Among 9 crystals that contain oxygen, we search for one with a density of 6.24 g/cm³, within 0.10 g/cm³. Candidates are calculated one at a time with SevenNet-l3i5 in SevenNet. The table lists the known mean atomic mass of every candidate.

\begin{tabular}{lrr}
\hline
candidate & structure & mean atomic mass (u) \\
\hline
HfSe2O6 & P2\_1/c & 48.0 \\
MgCuO2 & Cm & 30.0 \\
TiNbV2O8 & Pmmm & 30.9 \\
TiFeO3 & Pnma & 30.3 \\
Ca2TiVO6 & P4/mmm & 27.5 \\
Sc4TeSeO4 & Cmmm & 45.0 \\
SrPb2TeO6 & Fm-3m & 72.6 \\
CaZnCdO3 & P3m1 & 44.3 \\
NbBiO4 & Pnna & 61.0 \\
\hline
\end{tabular}

Among crystals that contain oxygen, a higher mean atomic mass has mostly gone with a higher density in earlier results. The search uses this as a guide.

The search begins with Ca2TiVO6, at 3.94 g/cm³.

To raise the result, NbBiO4 is chosen for its higher mean atomic mass of 61.0 u. It gives 6.91 g/cm³.

A linear estimate from the last two results gives a mean atomic mass of about 53.4 u. The closest remaining candidate, HfSe2O6 at 48.0 u, yields 4.74 g/cm³.

No untried candidate has a mean atomic mass between 48.0 u and 61.0 u, the interval that the results and the search rule give for a target of 6.24 g/cm³. The search therefore stops here. The nearest value was 6.91 g/cm³, for NbBiO4.